## Density of Mg2TiSn3O10 (Cm) as a function of biaxial strain in the (001) plane

This run series determines the biaxial strain in the (001) plane at which the density of Mg2TiSn3O10 (Cm) reaches 5.08 g/cm³, within 0.01 g/cm³. Each run is an LDA calculation in VASP 6.6.1. Runs are possible only at the following settings: 0, +0.75, +1.5 and +2.25 %.

A first calculation is made at +1.5 %. It returns 5.04 g/cm³.

The value so far is too low. Since stretching a crystal usually lowers its density, the next setting is taken from the side this points to. That setting is +0.75 %. It gives 5.10 g/cm³.

No available setting meets the tolerance. The neighbouring settings +0.75 % and +1.5 % give results on either side of 5.08 g/cm³. Of the two, +0.75 % comes closest, with 5.10 g/cm³. Linear interpolation places the target near +1.00 %.